**Minimum optical phonon frequency of PtW (P4/mmm) and the strain along [110] under uniaxial stress required for a given value**

The task is to find the strain along [110] under uniaxial stress at which PtW (P4/mmm) has a minimum optical phonon frequency of 84 cm⁻¹, to within 2 cm⁻¹. The answer is sought through PET-OMat-S calculations in UPET 0.3.1. Results can be obtained at -4.5, -3, -1.5 and 0 % and at no other setting.

The initial run is made at 0 % and gives 101 cm⁻¹.

At the extreme setting used first, the value was too high. This leaves only the settings on one side to be tried. The run at −1.5 % gives 95 cm⁻¹.

Drawing a straight line through the two latest results gives roughly −4.2 %. The run is made at −4.5 %, the nearest available, and returns 80 cm⁻¹.

From the last two runs, a linear estimate puts the target at about −3.7 %. At −3 %, the nearest setting to this, the result is 89 cm⁻¹.

Between the adjacent settings −4.5 % and −3 % the result passes through the target of 84 cm⁻¹, but neither value is within the tolerance. The best available is −4.5 %, at 80 cm⁻¹. By linear interpolation the target would be reached at about −3.8 %.